### Matching a target formation energy across crystals that contain oxygen

We search 10 crystals that contain oxygen for one with a formation energy of -3.2478 eV/atom, within 0.0900 eV/atom, and calculate each candidate in turn with optB88-vdW in VASP 6.6.1. The table lists the mean atomic mass of each candidate, which is already known.

<table>
<tr><th>candidate</th><th>structure</th><th>mean atomic mass (u)</th></tr>
<tr><td>Sr3GaO</td><td>Pm-3m</td><td>70</td></tr>
<tr><td>CaTiO3</td><td>R3c</td><td>27</td></tr>
<tr><td>SrTiO3</td><td>R3c</td><td>37</td></tr>
<tr><td>Ba3GaO</td><td>Pm-3m</td><td>100</td></tr>
<tr><td>ZrHfSO</td><td>P3m1</td><td>79</td></tr>
<tr><td>Sr2GaSbO6</td><td>P4/mmm</td><td>46</td></tr>
<tr><td>AgBiO2</td><td>P4mm</td><td>87</td></tr>
<tr><td>Ca2GaSbO6</td><td>P4/mmm</td><td>37</td></tr>
<tr><td>GeSnO4</td><td>I4_1md</td><td>43</td></tr>
<tr><td>MgTiO3</td><td>R3c</td><td>24</td></tr>
</table>

For crystals that contain oxygen, earlier results link a higher mean atomic mass to a higher formation energy in most cases, and we pick candidates accordingly.

First comes ZrHfSO, with a result of -2.0788 eV/atom.

Since the value is too high, we try Sr2GaSbO6, which has a lower mean atomic mass (46 u). It gives -2.4702 eV/atom.

Too high, so we pick MgTiO3, with a lower mean atomic mass of 24 u, and get -3.2849 eV/atom.

The search therefore ends with this crystal as the one we are looking for.